The search for a given surface energy among films that contain magnesium

The aim is to identify which of 9 films that contain magnesium has a surface energy of 2.516 J/m², to within 0.080 J/m². The surface energy is calculated with r2SCAN in the unnamed code, one candidate at a time. The mean nearest-neighbour distance of each candidate is known from earlier calculations and is listed in the following table.

```
candidate         crystal structure    film  mean nearest-neighbour distance (Å)
Mg2PtSn(0001)              P6_3/mmc   4.2 Å                                 2.72
Mg2AlAgS4(100)                I-42m  14.2 Å                                 2.31
Mg3Zn2O5(010)                  Immm   6.4 Å                                 2.10
Mg4Se3S(11-20)                P-6m2   8.9 Å                                 2.52
MgVO3(110)                     Cmcm  14.0 Å                                 1.79
MgGa2SiN4(100)                I-42m  11.4 Å                                 1.82
MgCu4P2(001)               P4_2/mnm   9.3 Å                                 2.31
Mg2Zn4Te3S3(010)                 Cm  12.4 Å                                 2.40
MgO(110)                  rock salt  19.3 Å                                 2.07
```

The choice of candidates draws on earlier results for films that contain magnesium, which indicate that a larger mean nearest-neighbour distance mostly goes together with a lower surface energy.

Starting with MgCu4P2(001), the calculated surface energy is 0.984 J/m². The result is below the target, which points to a crystal with a smaller mean nearest-neighbour distance. For MgGa2SiN4(100), with a mean nearest-neighbour distance of 1.82 Å, the value obtained is 3.510 J/m². A straight line through the last two results places the target at a mean nearest-neighbour distance of about 2.01 Å. Of the remaining candidates, MgO(110) comes nearest, with 2.07 Å, and it gives 2.482 J/m². As this value is within the tolerance of the target, the search is concluded, and this crystal is the one sought.